## Which of the crystals of space group P-43m has the wanted volume per atom

Target: a volume per atom of 32.6 Å³, within 1.0 Å³, among 14 crystals of space group P-43m. Candidates are computed in turn with r2SCAN in the unnamed plane-wave code.

The table gives the known mean atomic mass for every candidate.

| candidate | mean atomic mass (u) |
|---|---|
| YSc3Pt4Bi4 | 153.3 |
| Al4PN3 | 22.6 |
| GeC7 | 19.6 |
| Ga3InN4 | 47.5 |
| Ti4Pd3PtGe4 | 83.0 |
| ZrSn3C4 | 61.9 |
| Be4SO3 | 14.5 |
| Zn3CdTe4 | 102.4 |
| B4Sb3P | 54.9 |
| Zn4TeS3 | 60.7 |
| Si4Ge3Sn | 56.1 |
| VAg3Te4 | 110.6 |
| Cs3KNa4Se4 | 70.5 |
| Be4Se3O | 36.1 |

Among crystals of space group P-43m, those whose mean atomic mass is higher have mostly shown a larger volume per atom in earlier results. The search uses this as a guide.

Starting with Ti4Pd3PtGe4, the calculated volume per atom is 17.3 Å³. Since the result falls short of the target, the next candidate is chosen with a higher mean atomic mass. This is VAg3Te4, with a mean atomic mass of 110.6 u, and its calculation yields 32.9 Å³. With this result the search has found its crystal, after two runs.